This section searches for the biaxial strain in the (001) plane that brings the mean nearest-neighbour distance of Na2La2Si3O10 (I4/mmm) to 1.882 Å, to within 0.001 Å, using r2SCAN calculations in the unnamed plane-wave code. Runs are possible at -2.4, -1.6, -0.8 and 0 %, and not at any setting in between.

The search starts at 0 %, with a result of 1.892 Å. Here the value is too high, and stretching a crystal usually moves its atoms apart. This points to -0.8 % as the next setting, which yields 1.887 Å.

A linear estimate from the last two results places the target near -1.60 %, so the next run is at -1.6 %, the closest setting. It gives 1.882 Å. With 1.882 Å at -1.6 %, the target is reached. In total, three runs were made.